## Matching a target electron affinity within a set of films with (010) faces that contain fluorine

We searched 10 films with (010) faces that contain fluorine for an electron affinity of 1.6 eV (within 0.2 eV). The electron affinity of each candidate was computed in turn with HSE06@PBE in GPAW 26.7.0. The crystal structures had been relaxed with PBEsol before these calculations.

The following table collects the band gap for each candidate, as obtained in earlier calculations.

```
candidate      crystal structure                              film  band gap (eV)
Si2Ge2F(010)                   –  13 Å, H-capped, F at the surface           0.91
Si3GeF(010)                    –  13 Å, H-capped, F at the surface           1.06
CaHgF4(010)                 Cmmm                            11.1 Å           3.82
SrF2(010)                   Pnma                             7.5 Å           8.11
BiF3(010)                   Pnma                            10.8 Å           6.06
PbF2(010)                   Pnma                             3.9 Å           5.89
CaF2(010)                   Pnma                             8.9 Å           8.54
BaSrI2F2(010)             P2_1/m                             9.1 Å           5.17
CaPbF4(010)               P2_1/m                             7.5 Å           6.11
ZrSiN2F2(010)               Fdd2                             9.8 Å           4.23
```

For films with (010) faces that contain fluorine, earlier results indicate that the electron affinity is mostly smaller where the band gap is larger. We rely on this when choosing candidates. We begin with Si3GeF(010), whose electron affinity comes out at 6.1 eV. Being above the target, this calls for a candidate with a larger band gap. CaPbF4(010), at 6.11 eV, gives 1.6 eV. This meets the target of 1.6 eV within the tolerance, so the search ends with this crystal.